## Finding a crystal with a wanted maximum gap near the Fermi level among nickel-doped crystals

There are 12 nickel-doped crystals to choose from, and the one wanted has a maximum gap near the Fermi level of 1.8 eV, to within 0.1 eV. Its maximum gap near the Fermi level is found by calculations with r2SCAN+rVV10 in the unnamed plane-wave code, done for one candidate after another. The following table shows the change in volume per atom of the candidates, which is known from earlier calculations.

```
candidate  crystal structure                      defect  change in volume (%)
GeO2                    Pbcn  Ni-doped, cell of 24 atoms                 -0.70
HfS2               CdI2 type  Ni-doped, cell of 27 atoms                 -1.62
SiC                     P3m1  Ni-doped, cell of 70 atoms                  0.21
BaCu2O2             I4_1/amd  Ni-doped, cell of 30 atoms                 -0.13
HfSe2              CdI2 type  Ni-doped, cell of 54 atoms                 -0.94
GaInO3              P6_3/mmc  Ni-doped, cell of 40 atoms                 -0.38
Sb2S3                   Pnma  Ni-doped, cell of 40 atoms                 -0.85
ZnAl2O4               spinel  Ni-doped, cell of 56 atoms                  0.22
HgO                   P3_221  Ni-doped, cell of 24 atoms                 -4.18
LiNbO3                   R-3  Ni-doped, cell of 40 atoms                 -0.55
SiN2                    Pa-3  Ni-doped, cell of 48 atoms                  0.28
CdSiP2                 I-42d  Ni-doped, cell of 40 atoms                 -2.31
```

Previous results for nickel-doped crystals indicate that the maximum gap near the Fermi level is mostly larger where the change in volume per atom is larger. This relation guided the search. The search starts with Ni-doped Sb2S3, which gives 0.4 eV. This is too low, so the next candidate has a larger change in volume per atom: Ni-doped SiN2, with 0.28 %. It gives 3.5 eV. A straight line through the two latest results points to a change in volume per atom near -0.34 %. The remaining candidate closest to this is Ni-doped GaInO3 (-0.38 %). The calculation yields 0.7 eV. The last two results give a straight line. The target lies at a change in volume per atom of about -0.12 %. Of the candidates left, Ni-doped BaCu2O2 is closest (-0.13 %). It gives 1.0 eV. The result lies below the target, so Ni-doped ZnAl2O4 is tried next, as its change in volume per atom is larger (0.22 %). It gives 1.8 eV. This matches the target of 1.8 eV within the tolerance, so the search among the crystals ends here.